# Target minimum direct gap: a search over crystals that contain aluminium

The aim is to find, among 9 crystals that contain aluminium, one with a minimum direct gap of 0.5 eV ± 0.1 eV. Candidates are calculated one by one with RPBE+D3 in GPAW 26.7.0. The crystal structures were relaxed beforehand with PBE. The mean atomic mass of each candidate is already known. It is listed below.

| candidate | mean atomic mass (u) |
|---|---|
| Al2InAs3 (Imm2) | 65.59 |
| Al2GaAsP2 (Imm2) | 43.43 |
| AlIn5P6 (P3m1) | 65.58 |
| Al3BAs2P2 (Pmm2) | 37.94 |
| Al5GaN6 (P31m) | 24.06 |
| Al2InAs2P (Imm2) | 58.27 |
| Al2BiSb (P-4m2) | 96.18 |
| Al2SbAs (P-4m2) | 62.66 |
| AlGa3S6 (Cm) | 42.85 |

Earlier data on crystals that contain aluminium show a trend. A higher mean atomic mass mostly comes with a smaller minimum direct gap.

The search begins with AlIn5P6. The calculated minimum direct gap is 0.8 eV.

The value is above the target, so we pick a higher mean atomic mass. Al2InAs3 has 65.59 u and gives 1.0 eV.

The result for Al2InAs3 moved away from the target, against the rule of thumb. The mean atomic mass is not all that counts. The search continues. To bring the value down, a crystal with a higher mean atomic mass is chosen. This is Al2BiSb (96.18 u), which gives 0.5 eV.

This crystal is the one that was looked for.